Finding the biaxial strain in the (11-20) plane that gives NbB2 (P6/mmm) a chosen density

The aim here is to find the biaxial strain in the (11-20) plane at which the density of NbB2 (P6/mmm) reaches 6.76 g/cm³, to within 0.02 g/cm³. This was done with calculations using r2SCAN in the unnamed code. Because the available runs cover just -1, 0, +1 and +2 %, the question can only be answered to the resolution of these settings.

The first run, at −1 %, gives 6.97 g/cm³.
It is known that stretching a crystal usually lowers its density. As the result up to this point was too high, this pointed towards +1 %, which gave 6.76 g/cm³.
As this falls within the tolerance, no further runs were needed.